Finding a crystal with the wanted mean nearest-neighbour distance among crystals that contain nitrogen

We have 9 crystals that contain nitrogen and want the one whose mean nearest-neighbour distance is 2.2169 Å, give or take 0.0200 Å. Using r2SCAN in VASP, we compute the mean nearest-neighbour distance candidate by candidate.

The table below gives the mean atomic mass of each candidate, which is known beforehand.

```
candidate        mean atomic mass (u)
ZrHf5N6 (P2/m)                   89.0
B6P5N (Cm)                       19.5
TaNbN2 (P4/mmm)                  75.5
WMoN2 (Pmm2)                     77.0
In6AsN5 (Cm)                     69.5
NbMoCN (Pm)                      53.7
Zr3NbN4 (Imma)                   52.8
SiN2 (Pa-3)                      18.7
Mn3RhN (Pm-3m)                   56.3
```

Among crystals that contain nitrogen, a higher mean atomic mass mostly goes with a larger mean nearest-neighbour distance, according to earlier results. That helps us pick the next candidate.

The first candidate, B6P5N, comes out at 1.8009 Å. Too low, so we move to a higher mean atomic mass and try In6AsN5 (69.5 u), which gives 2.2041 Å. That matches 2.2169 Å within the tolerance, so this crystal is our answer.